Screening crystals of three elements by their density

The target is a density of 4.258 g/cm³, with a tolerance of 0.400 g/cm³. There are 11 crystals of three elements to choose from. We calculate them one at a time, with PBE in VASP.

The mean atomic mass does not need to be calculated. The table below gives it for every candidate.

\begin{tabular}{lrr}
\hline
candidate & structure & mean atomic mass (u) \\
\hline
Li4AsH & I4\_1/a & 17 \\
Si6PbC & R3m & 48 \\
NiCu6Pt & Fm-3m & 79 \\
AgPtMo2 & Pmm2 & 124 \\
Zn7Te5Se2 & R3m & 90 \\
Au3Pd3Sb2 & R-3m & 144 \\
La3AlO6 & P3m1 & 54 \\
Ca3PCl3 & Pm-3m & 37 \\
NiCu2Ag & R3m & 73 \\
Pt3Te2Se4 & C2/m & 128 \\
NiPtRu2 & P3m1 & 114 \\
\hline
\end{tabular}

Here is a useful pattern from earlier results. Among crystals of three elements, the density is mostly higher when the mean atomic mass is higher. This guides the search.

Let us begin with NiPtRu2. Its density is 13.837 g/cm³. The result is above what we want. We turn to Li4AsH, which has a lower mean atomic mass of 17 u. Its calculation gives 1.899 g/cm³. By a straight line through the last two points, the target lies near 36 u in mean atomic mass. Ca3PCl3 (37 u) is nearest and gives 2.293 g/cm³. This result is too low. So we pick a crystal with a higher mean atomic mass. We choose La3AlO6, whose mean atomic mass is 54 u. It gives 5.995 g/cm³. A straight line through the last two results puts the target at a mean atomic mass of about 46 u. Of the remaining candidates, Si6PbC comes nearest (48 u), and it gives 4.133 g/cm³. That is a match. The crystal meets the target of 4.258 g/cm³, and the search ends after five runs.